Tuning the in-plane stress of TiO2 (I4_1/amd) by biaxial strain in the (100) plane

Question: at which biaxial strain in the (100) plane does the in-plane stress of TiO2 (I4_1/amd) reach -5.8 GPa, within 0.5 GPa? Answered by calculations with r2SCAN in VASP 6.6.1. The admissible settings are -1.6, -0.8, +0.8 and +1.6 %, and no others.

First run, at +0.8 %: 2.4 GPa.

It is known that more stretching needs more tensile stress. With the value too high, the search moves to -1.6 %, which gives -5.6 GPa. The target is -5.8 GPa, and this result is within the tolerance. Total: two runs.